To find which of 10 crystals that contain beryllium has a band gap on the k-point mesh of 6.2 eV, within 0.3 eV, we run PBE+U calculations in VASP 6.6.1 on one candidate at a time. Gaps under 0.1 eV are given as zero.

Here are the candidates with their known mean atomic mass:

```
candidate	structure	mean atomic mass (u)
KBe3NiF9	P-6c2	21.1
GdBe6AlAu3	R-3c	75.4
BeNi2O4	spinel	27.2
Gd3CrBeS7	P6_3	63.1
BeCo2O4	spinel	27.3
EuZn4Be4Al4	C2/m	42.9
KMnBeF6	P2_1/m	24.1
BaBe2FeO4	P-62c	34.4
Mn2BeGeO4	C222_1	31.9
CsBe3NiF9	P-6c2	27.8
```

We can use a trend from earlier results: in crystals that contain beryllium, a higher mean atomic mass usually comes with a smaller band gap on the k-point mesh.

1. The first candidate is BeNi2O4, with a band gap on the k-point mesh of 0.0 eV.
2. The result is below the target, so we move to a lower mean atomic mass. The crystal KBe3NiF9, at 21.1 u, gives 6.4 eV.

That is close enough to the target of 6.2 eV, so this crystal is the answer.